Which of 14 crystals of space group I-4m2 has a Drude plasma energy of 2.883 eV, within 0.100 eV? To answer this, the Drude plasma energy is computed for each candidate in turn, with PBEsol in the unnamed code. The table below lists the volume per atom of each candidate as obtained in earlier calculations.

```
candidate  volume per atom (Å³)
AlCuPt2                   13.86
NbVC                      12.63
AlCuAg2                   14.81
SrCuPdGe2                 18.76
Cu2AgIr                   13.44
SrCuAgGe2                 19.48
HfPtRuSi2                 15.22
BaMgSi3                   21.60
TiCuAgRu                  13.95
TiSiC                     11.54
Cu2AgRu                   13.33
TiAl2Ir                   14.53
WMoC                      12.13
TiWC                      12.63
```

Previous results for crystals of space group I-4m2 show volume per atom and Drude plasma energy rising together in most cases, those with a larger volume per atom having a higher Drude plasma energy. This was used to direct the search.

The first candidate is BaMgSi3, with a calculated Drude plasma energy of 4.424 eV. The result lies above the target, so SrCuPdGe2, whose volume per atom is smaller at 18.76 Å³, is calculated next. It yields 5.457 eV. SrCuPdGe2 does not follow the rule of thumb, as its result lies further from the target. Factors other than the volume per atom thus contribute. The search proceeds. To lower the result, a candidate with a smaller volume per atom is selected: Cu2AgIr (13.44 Å³), giving 3.035 eV. The straight line through the two latest results indicates a volume per atom of about 13.11 Å³. Among those left, Cu2AgRu, at 13.33 Å³, is nearest. It yields 2.864 eV. As the result lies within the tolerance, the search ended with this crystal.